This search looks for the pressure that gives NaBi (P4/mmm) a minimum optical phonon frequency of 114 cm⁻¹, with a tolerance of 1 cm⁻¹. All runs use r2SCAN in GPAW 26.7.0. Runs are available only at 0, 0.5, 1 and 1.5 GPa.

A first calculation at 0 GPa yields 106 cm⁻¹. An end-of-range setting was used first. Its value was too low, and only one direction was left open. The next run, at 1 GPa, gave 114 cm⁻¹. This is within the tolerance. The search ends after two runs.